Which of the crystals of space group R32 has the wanted transverse speed of sound

Task: among 9 crystals of space group R32, find one with a transverse speed of sound of 3.8 km/s, within 0.1 km/s. Each candidate is calculated in turn with PBE in the unnamed plane-wave code. The table below gives the mean nearest-neighbour distance for each candidate. The values come from earlier calculations.

| candidate | mean nearest-neighbour distance (Å) |
|---|---|
| GaInO3 | 2.054 |
| ScGaO3 | 2.012 |
| YGaO3 | 2.088 |
| TaInO3 | 2.109 |
| ScInO3 | 2.115 |
| YTlO3 | 2.245 |
| AlGaO3 | 1.913 |
| BaSr3Si8 | 2.698 |
| Ba3SrSi8 | 2.741 |

We choose by mean nearest-neighbour distance. For crystals of space group R32, a larger mean nearest-neighbour distance has mostly gone with a lower transverse speed of sound.

We begin with TaInO3 and get 1.8 km/s. The result is below the target. We pick a crystal with a smaller mean nearest-neighbour distance. This is AlGaO3, at 1.913 Å. It gives 4.7 km/s. From the last two results, a straight line points to a mean nearest-neighbour distance near 1.974 Å. ScGaO3 is nearest among the rest, at 2.012 Å. It gives 4.0 km/s. The last two results give a straight line. The target lies at a mean nearest-neighbour distance of about 2.040 Å. Of the candidates left, GaInO3 is closest (2.054 Å). It gives 3.2 km/s. Result: no crystal found. The runs so far and the search rule place the mean nearest-neighbour distance between 2.012 Å and 2.054 Å. No untried candidate lies in that range. The closest value came from ScGaO3, with 4.0 km/s.